To answer at which biaxial strain in the (0001) plane the density of Si3Ge (P3m1) reaches 2.948 g/cm³ within 0.010 g/cm³, runs with PBE in VASP are carried out. Only the settings -2.4, -1.2, 0, +1.2 and +2.4 % were available for the runs.

The first run, at 0 %, gives 3.077 g/cm³. It is known that stretching a crystal usually lowers its density. With the present value too high, the next run therefore uses +1.2 %, which yields 3.014 g/cm³. According to a linear estimate from the last two runs, the target lies near +2.5 %. The closest available setting, +2.4 %, gives 2.952 g/cm³. This is within the tolerance, so the search ends here.